At which share of Al replaced by Sc does the Debye temperature of MgZnAl4O8 (F-43m) reach 632.79 K, within 5.00 K? We answer this with SevenNet-l3i5 calculations in SevenNet 0.13.0. Keep in mind that runs exist for 25, 50, 75 and 100 % only.

The first run, at 25 %, gives 710.46 K. With 75 %, the next run gives 630.97 K. This is the only direction left, because the first run used the last setting at one end of the range and its value was too high.

This lies within the tolerance of the target, so no further runs are needed. By interpolation, the setting for exactly 632.79 K is about 73.9 %.